At which share of Ge replaced by Si does the effective electron mass of K3AuGe4 (Pmmn) reach 0.72 mₑ, within 0.01 mₑ? I answer this question with PBEsol calculations in VASP. For this question, I am limited to 37.5, 62.5, 75 and 100 %.

I start with a run at 75 % and obtain 0.63 mₑ. The value so far is too low, but I do not yet know which way to go. A second run at 100 % gives 0.57 mₑ.

The linear estimate from the last two runs puts the target at about 38 %. The nearest setting I can use is 37.5 %, and there I get 0.73 mₑ. That is close enough to the target of 0.72 mₑ, and I stop after three runs.